# Searching among crystals of space group Imma for a target formation energy

Goal: find which of 13 crystals of space group Imma has a formation energy of -2.876 eV/atom, within 0.030 eV/atom. We calculate the formation energy one candidate at a time with PBE+U in VASP. The table below gives the volume per atom of each candidate, taken from earlier calculations.

| candidate | volume per atom (Å³) |
|---|---|
| KTlNiF6 | 18.09 |
| NaNi3F7 | 11.99 |
| BaMn2AgF7 | 16.17 |
| RbNiPtF5 | 16.02 |
| Sm2MnSbO7 | 13.05 |
| CsVInF5 | 20.93 |
| VMnTl2F7 | 17.00 |
| KNiPdF5 | 15.22 |
| TiMnCuO4 | 11.26 |
| VCrFeO4 | 11.28 |
| CsCrFeF6 | 16.68 |
| Na2VNiO4 | 10.61 |
| NaCdNi2F7 | 12.68 |

For crystals of space group Imma, past results show volume per atom and formation energy mostly moving in opposite directions: a larger volume per atom, a lower formation energy. That steers the search. The first run is KNiPdF5, giving -2.253 eV/atom. Since the value exceeds the target, the next candidate is CsVInF5, whose volume per atom is larger at 20.93 Å³. Its result is -2.896 eV/atom. That matches -2.876 eV/atom within the tolerance, so this is our crystal.